Question: which share of Zn replaced by Mg gives ZnO (rock salt) a density of 5.558 g/cm³, to within 0.300 g/cm³? Runs with Quantum ESPRESSO at the PBEsol level settle it. The calculations are limited to 0, 12.5, 62.5, 75 and 100 %.

A first calculation at 0 % yields 6.968 g/cm³.

With the first run at an extreme setting and its value too high, the search can only continue to one side. 12.5 % gives 6.545 g/cm³.

A straight line through the last two runs reaches the target near 42 %. The nearest available setting, 62.5 %, gives 4.870 g/cm³.

Neither 12.5 % nor 62.5 %, which are neighbours among the available settings, gives a result within tolerance, although 5.558 g/cm³ lies between the two. The nearest result is 4.870 g/cm³, from 62.5 %. Interpolating linearly gives about 42 %.